For 10 crystals that contain gallium, the task is to find one whose formation energy equals -0.2346 eV/atom within 0.0500 eV/atom, by calculating the formation energy of single candidates in VASP with LDA.

The table below lists the candidates together with their mean atomic mass, which is available beforehand.

```
candidate            mean atomic mass (u)
Zn2Al3GaO8 (Cm)                        29
Ga4Se3S (Pm)                           68
GaInTeSe (P-6m2)                       98
YAlGaN3 (Cm)                           38
Sc2GaP3 (P-6m2)                        42
Ga3AsP2 (I-4m2)                        58
Ga2In3Sb3As2 (Imm2)                   100
Ga3AlAs4 (Cm)                          67
Ga4B2Sb3P3 (P1)                        63
GaSb3Te5Se (Pm)                       115
```

Among crystals that contain gallium, a higher mean atomic mass has mostly been found together with a higher formation energy in earlier results, and the search is guided accordingly.

The search begins with Ga3AlAs4, giving -0.3421 eV/atom. As the last result is too low, GaInTeSe, with a higher mean atomic mass (98 u), was calculated next and gave -0.3361 eV/atom. To bring the value up, the next pick had a higher mean atomic mass. It was Ga2In3Sb3As2, whose mean atomic mass was 100 u, and the result was -0.1252 eV/atom. The search was ended without a match. On the basis of the results so far and the rule that guided the search, the wanted crystal is expected to have a mean atomic mass between 98 u and 100 u, but none of the untried candidates falls in that range. The closest result was obtained for GaInTeSe, at -0.3361 eV/atom.